The volume per atom of ZrSO (P4/nmm) as a function of biaxial strain in the (001) plane

The target is a volume per atom of 13.31 Å³ for ZrSO (P4/nmm), within 0.02 Å³. We calculate with LDA in the unnamed code to locate the biaxial strain in the (001) plane that gives it. Runs are available at -1, 0, +1 and +2 % and at no other setting.

At 0 %, the first calculation yields 13.15 Å³. With the value too low, the study turns to the side that the physics favours, because stretching a crystal usually gives it more volume. It runs +2 % and obtains 13.48 Å³.

Drawing a straight line through the last two results places the target near +1.0 %. We take +1 %, the nearest setting we can use, and obtain 13.32 Å³. This is within the tolerance, so the search ends.

The following table records all runs of this study in the sequence in which we perform them.

| strain (%) | volume per atom (Å³) |
|---|---|
| 0 | 13.15 |
| 2 | 13.48 |
| 1 | 13.32 |